At what share of Pb replaced by Sn does the mean nearest-neighbour distance of PbTe (rock salt) reach 3.150 Å, within 0.004 Å? To be settled by LDA calculations in Quantum ESPRESSO. The available settings are 0, 25, 50, 75 and 100 %. No runs are possible between or beyond them.

At 100 % the result is 3.108 Å.

A value below the target at the end of the range leaves only one direction open. The run with 50 % comes next and gives 3.148 Å. Inside the tolerance, so search finished. Total: two runs.